A target shear modulus among crystals that contain rubidium

This brief searches 11 crystals that contain rubidium for a shear modulus of 34 GPa within 1 GPa. Candidates are calculated one by one with MACE-MPA-0 in MACE.

Earlier calculations supply the formation energy for the candidates, tabulated here.

| candidate | structure | formation energy (eV/atom) |
|---|---|---|
| Rb2Y2S3O | Pm | -2.0457 |
| RbLaHf2O6 | P4/mmm | -3.4258 |
| RbInS2 | I4/mcm | -0.9122 |
| RbScCdN2 | P-4m2 | -0.3634 |
| RbLaBi | I4/mmm | -0.5609 |
| Cs2Rb2Br2O | I4/mmm | -1.5115 |
| Rb5AuSb2 | R-3m | -0.4368 |
| RbK3Sn2I12 | P1 | -1.0264 |
| CsRbNa4B2O6 | Pmm2 | -2.0663 |
| RbAlGeO4 | P6_3 | -2.4225 |
| Rb2K2Br2O | I4/mmm | -1.5743 |

Earlier results for crystals that contain rubidium show that those with a higher formation energy mostly have a lower shear modulus, which guides the choice.

Starting with RbLaHf2O6, the calculated shear modulus is 94 GPa. As the value is above the target, RbK3Sn2I12 is chosen next for its higher formation energy of -1.0264 eV/atom. It yields 2 GPa. By a linear estimate, the target corresponds to a formation energy of about -1.8610 eV/atom. Of the remaining candidates, Rb2Y2S3O is closest at -2.0457 eV/atom. Its result is 24 GPa. A linear estimate from the last two results places the target near a formation energy of -2.5090 eV/atom. The closest remaining candidate is RbAlGeO4, at -2.4225 eV/atom, which gives 34 GPa. That matches the target of 34 GPa within the tolerance, so this is the crystal looked for, found after four runs.